Search for a prescribed effective electron mass among crystals that contain aluminium

Among 10 crystals that contain aluminium, we seek one with an effective electron mass of 0.426 mₑ ± 0.020 mₑ, computing candidates in turn with PBE using CP2K 2026.2.

The band gap of each candidate is known from earlier calculations, as listed below.

```
candidate,structure,band gap (eV)
AlGa2P3,P3m1,1.68
Al2In3N5,R3m,0.43
Al2In2SbP3,Cmm2,0.38
YAlIn2N4,I-42m,1.11
ScTaAl2O7,Cmmm,2.15
Al3PN2,Cmc2_1,2.60
AlTlH4,C2/c,1.03
Al4GaInN6,Cm,2.13
Ca2Al7GaO14,P1,3.71
Al2SbAs,Pmn2_1,0.99
```

Among crystals that contain aluminium, a larger band gap has mostly gone with a larger effective electron mass in earlier results, and this guides the search. The first candidate, Al3PN2, gives 0.389 mₑ. Too low. A larger band gap is needed, so Ca2Al7GaO14 (band gap 3.71 eV) is calculated, giving 0.428 mₑ. This crystal fulfils the requirement, and the search is complete after two runs.